Among 10 crystals that contain titanium, one is to be found whose transverse speed of sound equals 1.77 km/s within a tolerance of 0.08 km/s. The candidates are calculated one after another, with PBEsol in VASP 6.6.1.

For each candidate, the volume per atom has been calculated previously. These values are collected in the table.

| candidate | structure | volume per atom (Å³) |
|---|---|---|
| TiSiGeSnO8 | P1 | 18.704 |
| TiGeN2O | Cc | 15.408 |
| TiAl2 | fluorite | 19.359 |
| TiO | NiAs type | 9.351 |
| BaSrHfTiO6 | I-4 | 13.082 |
| Ti2MnCo | P4/mmm | 12.559 |
| TiInN2 | P4/mmm | 11.111 |
| Ti4PdPt3Si4 | P-43m | 16.538 |
| TiAlIrRu | F-43m | 13.749 |
| Ti3Ru | Cmcm | 15.121 |

Earlier results for crystals that contain titanium show that those with a larger volume per atom mostly have a lower transverse speed of sound. This is used to guide the choice of the next candidate. TiAlIrRu is calculated first. The result is 3.58 km/s. A value above the target calls for a crystal with a larger volume per atom. The choice falls on TiAl2 (19.359 Å³), which yields 1.73 km/s. This crystal is therefore the one sought, and the search is ended.